Volume per atom of Ga2SiO5 (Pnma) as a function of biaxial strain in the (010) plane

Target: a volume per atom of 12.013 Å³ ± 0.030 Å³ for Ga2SiO5 (Pnma). Parameter varied: biaxial strain in the (010) plane. Method: GFN1-xTB, tblite. No setting other than -3, -2, -1 and 0 % can be used in the runs.

An initial run at 0 % returns 12.212 Å³.

At this stage the result is too high, and stretching a crystal usually gives it more volume. Setting −1 % is therefore run next. It gives 12.024 Å³.

That lies within the tolerance, and no further runs are needed.